# Reaching a set transverse strain in SnGeSiC (R3m) by changing the strain along [0001] under uniaxial stress

Target: a transverse strain of 0.182 % for SnGeSiC (R3m), with a tolerance of 0.030 %. We vary the strain along [0001] under uniaxial stress and calculate each case with PBEsol in GPAW. Any run has to use one of -2, -1, +1 and +2 %. Settings in between are not available.

Run one, at +1 %: -0.160 %. The current value is too low, and a crystal that is stretched in one direction usually shrinks across it. So the next run uses -1 %. The result is 0.169 %. That is inside the tolerance. No further runs are needed.